For W4Se3S5 (Cm), which strain along [001] under uniaxial stress gives a volume per atom of 19.065 Å³, within 0.010 Å³? We answer this with calculations in UPET, using PET-MAD-S 1.6+D3(BJ). Runs are possible at -1, -0.5, 0, +0.5 and +1 % and at no other settings.

The search starts at +0.5 %. The result there is 19.004 Å³. The current value is too low. It is known that stretching a crystal usually gives it more volume, so the appropriate next step is +1 %, for which the value is 19.065 Å³. The value lies inside the tolerance, so the search finishes with two runs.